**Identification among crystals that contain calcium of a crystal with a given minimum direct gap**

The aim is to identify, among 11 crystals that contain calcium, one whose minimum direct gap equals 4.108 eV within 0.100 eV. Each candidate is calculated separately in GPAW 26.7.0 using LDA. The structural parameters on which these values rest were obtained in an earlier relaxation with PBE.

For all candidates, the mean atomic mass is available in advance, as shown below.

| candidate | mean atomic mass (u) |
|---|---|
| Ca2TiSiO6 (Fm-3m) | 25 |
| CaCu2O2 (I4_1/amd) | 40 |
| Ca6BiPCl6 (P4/mmm) | 50 |
| CaLiGaF6 (P-31c) | 26 |
| BaCaHf2O6 (P4mm) | 63 |
| BaCaTi2O6 (P4mm) | 37 |
| Ca2SbF (R-3m) | 55 |
| CaYGaO4 (I4mm) | 38 |
| CaTi2PbSO5 (Amm2) | 46 |
| SrCaZr2O6 (Amm2) | 41 |
| CaCN2 (R-3m) | 20 |

Earlier results for crystals that contain calcium show that those with a higher mean atomic mass mostly have a smaller minimum direct gap. This trend guides the choice of the next candidate.

The initial calculation, for CaLiGaF6, returns 6.110 eV. Too high, so SrCaZr2O6 is tried next, with a higher mean atomic mass of 41 u. Its result is 3.812 eV. This lies below the target. With its lower mean atomic mass of 38 u, CaYGaO4 is calculated next and gives 4.106 eV. With this result inside the tolerance, the crystal sought has been found after three runs.